Among 11 crystals of four elements, we look for one whose band gap lies within 0.200 eV of 3.224 eV. The calculations use VASP 6.6.1 at the r2SCAN0 level, one candidate at a time. Values of mean nearest-neighbour distance from earlier calculations are available for all candidates:

| candidate | structure | mean nearest-neighbour distance (Å) |
|---|---|---|
| Ba2ZrSnO6 | Fm-3m | 2.234 |
| HfBeAg2S4 | I-42m | 2.276 |
| InCdAsS | R3m | 2.557 |
| InCdSbS | R3m | 2.611 |
| Cu2HgSiSe4 | I-42m | 2.364 |
| ZnSiSbP | I2_12_12_1 | 2.385 |
| BeAg2SnS4 | I-42m | 2.273 |
| Au2HgSiSe4 | I-42m | 2.412 |
| Mg2Al3GaO8 | R-3m | 1.915 |
| TlCu2BSe4 | I-4 | 2.237 |
| ZnSiSbAs | I2_12_12_1 | 2.452 |

For crystals of four elements, earlier calculations indicate that a smaller band gap mostly accompanies a larger mean nearest-neighbour distance. The candidates are ranked accordingly.

The calculation for Cu2HgSiSe4, the first candidate, yields a band gap of 1.897 eV. The last result is short of the target, so the search moves to Ba2ZrSnO6, which has a smaller mean nearest-neighbour distance (2.234 Å). It returns 7.185 eV. Too high. The next choice is HfBeAg2S4, whose mean nearest-neighbour distance of 2.276 Å is larger, and it yields 3.871 eV. After three runs, the workflow stops without finding a suitable crystal. The rule that guided the search, taken together with the values obtained, places the required mean nearest-neighbour distance between 2.276 Å and 2.364 Å. No untried candidate lies within that interval. The nearest value came from HfBeAg2S4, with 3.871 eV.